Among 10 crystals that contain aluminium, I searched for one whose formation energy is −0.75 eV/atom to within 0.05 eV/atom. Each candidate was calculated separately with r2SCAN in VASP.

I start from the volume per atom of the candidates, which earlier calculations have already determined. The values are listed below.

```
candidate      structure  volume per atom (Å³)
Sc4Al3N7             R3m                10.083
Al2Ga2SbAs3         Amm2                24.373
Mg3Zn3Al4N8           C2                11.153
Al3Ir           P6_3/mmc                15.267
Y2Sc4Al3InN10       C2/m                11.315
AlB4N5               R3m                 6.771
AlGa4Sb5            Imm2                28.999
Sc5AlInN7             Cm                11.219
Al5GaN6            P-6m2                 9.944
AlGa4P4N              Cm                18.171
```

Earlier results for crystals that contain aluminium link the two properties: a larger volume per atom mostly means a higher formation energy. I pick the candidate accordingly. Starting candidate: AlGa4P4N, result −0.52 eV/atom. The result is above the target. Next came Al3Ir, with a smaller volume per atom of 15.267 Å³, which gave −0.76 eV/atom. That matches the target of −0.75 eV/atom within the tolerance, so this is the crystal I was after.